# Searching crystals of space group Imm2 for a target minimum direct gap

Which of these 9 crystals of space group Imm2 has a minimum direct gap of 0.63 eV, give or take 0.04 eV? We go through them one by one, computing the minimum direct gap with PBEsol in GPAW.

Each candidate's volume per atom is already known from earlier calculations, and the table below lists them:

<table>
<tr><th>candidate</th><th>volume per atom (Å³)</th></tr>
<tr><td>Ga2InAsP2</td><td>22.913</td></tr>
<tr><td>Si5Sn</td><td>22.103</td></tr>
<tr><td>ZnCd4Se3S2</td><td>25.346</td></tr>
<tr><td>SiGeSn2O8</td><td>10.413</td></tr>
<tr><td>Si3Ge7</td><td>22.028</td></tr>
<tr><td>Zn2CdS3</td><td>20.854</td></tr>
<tr><td>Al3Sb2As</td><td>26.921</td></tr>
<tr><td>Sc2GeTe2Se2</td><td>25.326</td></tr>
<tr><td>HfSi2PbO8</td><td>10.567</td></tr>
</table>

Earlier results for crystals of space group Imm2 show that a larger volume per atom mostly goes with a smaller minimum direct gap, and we use that to pick the next candidate.

Our first pick is HfSi2PbO8. It comes out at 1.45 eV. The result is too high, so a crystal with a larger volume per atom comes next: Si3Ge7, with a volume per atom of 22.028 Å³. It gives 0.75 eV. Following a straight line through the last two results lands at a volume per atom near 23.993 Å³. Ga2InAsP2, at 22.913 Å³, is the nearest remaining match, and it gives 0.64 eV. With that result, close to 0.63 eV, this crystal is the one the search was looking for.